## A wanted band gap and where to find it among crystals of space group R3m that contain sulfur

We now ask which of 11 crystals of space group R3m that contain sulfur has a band gap of 1.00 eV, within 0.06 eV, calculating the band gap for one candidate at a time with PBE+D3 in CP2K. Before these calculations were made, the crystal structures had been relaxed with a different method, PBE. The mean atomic mass of each candidate is known beforehand and is listed below.

| candidate | mean atomic mass (u) |
|---|---|
| CuPb4Se4S4 | 103 |
| Mg2Zn5Te6S | 84 |
| Mg5SeS4 | 33 |
| Cd5Te4S | 110 |
| Zn5Hg2Te6S | 109 |
| Zn5SeS4 | 53 |
| Zn5Cd2Te6S | 96 |
| Cd5Te2Se2S | 101 |
| Cd5SeS4 | 77 |
| Mg3Zn4Se5S2 | 57 |
| Sn4SeS7 | 65 |

For crystals of space group R3m that contain sulfur, earlier results suggest that the mean atomic mass and the band gap tend to move in opposite directions: a higher mean atomic mass mostly comes with a smaller band gap. This helps us choose among the candidates.

For the first candidate, Mg3Zn4Se5S2, the band gap comes to 1.39 eV. As the last result is too high, we pick Sn4SeS7, whose mean atomic mass of 65 u is higher, and find 0.96 eV. The result lies close enough to the target of 1.00 eV, and this crystal is therefore the one sought.